# Finding a crystal with a target volume per atom among crystals that contain palladium

Out of 17 crystals that contain palladium, which has a volume per atom of 24.127 Å³, within 0.500 Å³? I computed candidates one after another with PBE in VASP. Candidates and their known mean atomic mass:

\begin{tabular}{lr}
\hline
candidate & mean atomic mass (u) \\
\hline
Cu3Au2PdSn2 (Pm) & 116.05 \\
SrPd4Pt (Cmmm) & 118.06 \\
PdSbTe (P2\_13) & 118.59 \\
CoPdPt2Si8 (R-3m) & 65.02 \\
K2Pd3Te4 (Fddd) & 100.87 \\
Cr3PdSi6 (C2/m) & 43.09 \\
Mn2Ni6Pd3Pt (Pmm2) & 81.36 \\
PdPbO2 (Imma) & 86.40 \\
Ba2Pd4Bi3P (P4mm) & 135.83 \\
Fe2Ag3Pd3 (P4mm) & 94.32 \\
Al3GaPd4 (R3) & 72.04 \\
DyFePd (Pnma) & 108.25 \\
LaMnPd (Pnma) & 100.09 \\
TiPd2 (I4/mmm) & 86.90 \\
FePd2Pt (Fmmm) & 115.94 \\
Ni2Cu19Pd6Rh (P4mm) & 73.79 \\
FeCoNi8PdPt (Pm) & 73.82 \\
\hline
\end{tabular}

Among crystals that contain palladium, those with a higher mean atomic mass have mostly had a larger volume per atom in earlier results. That guides which candidate to try.

First up: FePd2Pt, giving 14.714 Å³. Too low. A higher mean atomic mass should help, so the next candidate is Ba2Pd4Bi3P, with a mean atomic mass of 135.83 u. It gives 26.419 Å³. Too high. A lower mean atomic mass should help, so PdSbTe (118.59 u) comes next and yields 24.367 Å³. This crystal fits, so the search stops.